Our goal is a crystal with an ionisation energy of 5.676 eV, within 0.100 eV, among 8 films with (001) faces that contain fluorine. With PBE in VASP, we calculate one candidate at a time until we find one.

For every candidate the mean nearest-neighbour distance is known from earlier calculations, and the table below summarises these values.

<table>
<tr><th>candidate</th><th>crystal structure</th><th>film</th><th>mean nearest-neighbour distance (Å)</th></tr>
<tr><td>RbF(001)</td><td>rock salt</td><td>11.5 Å</td><td>2.8285</td></tr>
<tr><td>K3Ag2F5(001)</td><td>–</td><td>14 Å, Ag at the surface</td><td>2.5494</td></tr>
<tr><td>CaZnF4(001)</td><td>I4_1/a</td><td>5.6 Å</td><td>1.9981</td></tr>
<tr><td>MgF2(001)</td><td>rutile</td><td>7.7 Å</td><td>1.9352</td></tr>
<tr><td>ZnF2(001)</td><td>rutile</td><td>6.3 Å</td><td>1.9483</td></tr>
<tr><td>KNa2F3(001)</td><td>–</td><td>8 Å, Na at the surface</td><td>2.4719</td></tr>
<tr><td>Rb2K3F5(001)</td><td>–</td><td>14 Å, Rb at the surface</td><td>2.7077</td></tr>
<tr><td>KF(001)</td><td>–</td><td>14 Å, K at the surface</td><td>2.6938</td></tr>
</table>

Among films with (001) faces that contain fluorine, earlier results show that the ionisation energy is mostly lower when the mean nearest-neighbour distance is larger, which gives us a sensible order in which to test the candidates.

The calculation for CaZnF4(001), our first candidate, yields 8.203 eV. Since we are above the target, the next candidate should have a larger mean nearest-neighbour distance. We choose RbF(001), whose mean nearest-neighbour distance is 2.8285 Å, and get 5.663 eV. With this result the search is over, because this crystal is the one being sought.